# Tuning the band gap of Zn2SeS (P3m1) by biaxial strain in the (11-20) plane

The target is a band gap of 2.13 eV for Zn2SeS (P3m1), within 0.04 eV. We calculate with GLLB-SC in GPAW to locate the biaxial strain in the (11-20) plane that gives it. Before these calculations, we relax the crystal structures with r2SCAN. Runs are available at 0, +1, +2 and +3 % and at no other setting.

The search begins at 0 %, which gives 2.59 eV. The opening run at the edge of the range returns a value above the target. That leaves settings on one side only, and +2 % comes next, with a result of 2.23 eV. A straight line through the last two runs reaches the target at about +2.6 %. The nearest available setting, +3 %, gives 2.04 eV. No available setting meets the tolerance. The neighbouring settings +2 % and +3 % bracket the target of 2.13 eV, yet both miss it. Of the two, +3 % comes closest at 2.04 eV. Linear interpolation places the target at about +2.5 %.